Target: a density of states near the Fermi level of 0.46 states/eV per atom, within 0.02 states/eV per atom, among 9 films that contain titanium. Candidates are computed in turn with PBEsol in Quantum ESPRESSO 7.5.

The mean nearest-neighbour distance of every candidate is known from earlier calculations and listed below.

| candidate | crystal structure | film | mean nearest-neighbour distance (Å) |
|---|---|---|---|
| TiTa2C3(001) | Immm | 14.0 Å | 2.156 |
| TiMoN(100) | I-4m2 | 4.2 Å | 2.025 |
| Ti2Cr3Mo5(010) | – | 11 Å, Ti at the surface | 2.571 |
| TiTaC2(110) | P4/mmm | 10.9 Å | 2.119 |
| TiVSi3Ge(100) | C2 | 8.2 Å | 2.477 |
| ZrTi(10-10) | P-3m1 | 5.3 Å | 2.713 |
| TiTaO4(110) | I4_1md | 4.7 Å | 1.890 |
| Hf5TiC6(100) | C2/m | 4.8 Å | 2.220 |
| ZrTiSi2(010) | Pmn2_1 | 13.4 Å | 2.501 |

Among films that contain titanium, those whose mean nearest-neighbour distance is larger have mostly shown a higher density of states near the Fermi level in earlier results. The search uses this as a guide.

First up is Ti2Cr3Mo5(010), at 0.86 states/eV per atom. The result is too high. Next comes Hf5TiC6(100), whose mean nearest-neighbour distance is smaller (2.220 Å). It gives 0.45 states/eV per atom. The result meets the target of 0.46 states/eV per atom, which ends the search with this crystal.